Locating a specified electron affinity among films that contain titanium

For 10 films that contain titanium, the electron affinity is calculated with PBE in Quantum ESPRESSO 7.5, candidate by candidate, until one reaches 5.5 eV within 0.1 eV. Values of the band gap, known from earlier calculations, are available for every candidate:

```
candidate,crystal structure,film,band gap (eV)
TiBrCl(100),P4/nmm,6.9 Å,0.624
TiSnSe4(110),Imma,8.0 Å,0.248
Ti2N2O(010),Cc,7.7 Å,1.727
TiZnO3(0001),R-3,14.1 Å,3.164
ZrTi3O8(010),Cmmm,10.0 Å,1.542
ZrTiO4(100),P2_1,9.9 Å,2.596
La2MgTiO6(010),P2_1/c,5.7 Å,3.237
TiSi3C4(11-20),P3m1,7.8 Å,0.805
Sr2HfTiO6(100),I4/m,8.5 Å,2.919
Sr2TiSnO6(100),I4/m,8.5 Å,2.373
```

The choice of candidate follows a trend from earlier results for films that contain titanium: where the band gap is larger, the electron affinity is mostly smaller. First calculated is TiSi3C4(11-20). Its electron affinity comes out as 3.9 eV. The result is too low, so the next candidate has a smaller band gap: TiSnSe4(110), with 0.248 eV. It gives 5.5 eV. This crystal meets the target of 5.5 eV, found after two runs.